Which of these 9 crystals that contain indium has a formation energy of -1.7520 eV/atom, within 0.0700 eV/atom? The formation energy is calculated for one candidate at a time with PBE in VASP.

The mean atomic mass of every candidate is already known and listed below.

| candidate | structure | mean atomic mass (u) |
|---|---|---|
| AlInSbN | P3m1 | 69 |
| Ga5InSb3P3 | Cm | 77 |
| Al2Ga3In5As10 | Pm | 79 |
| InAg9Sb2 | P-6m2 | 111 |
| Ga3InO6 | R32 | 42 |
| PrInPdO4 | I4mm | 61 |
| In8SbAs6P | Cm | 95 |
| InAlN2 | P-6m2 | 42 |
| ScIn2N3 | P-3m1 | 53 |

For crystals that contain indium, the mean atomic mass and the formation energy have mostly risen together in earlier results. So we pick candidates with that in mind.

For InAg9Sb2, the first candidate, the calculation gives 0.0958 eV/atom. Since the result is too high, we turn to ScIn2N3, which has a lower mean atomic mass (53 u). It gives -0.4157 eV/atom. That is above the target. A crystal with a lower mean atomic mass should help, so Ga3InO6 (42 u) is next, giving -1.7268 eV/atom. This is the crystal we were looking for, so the search stops here.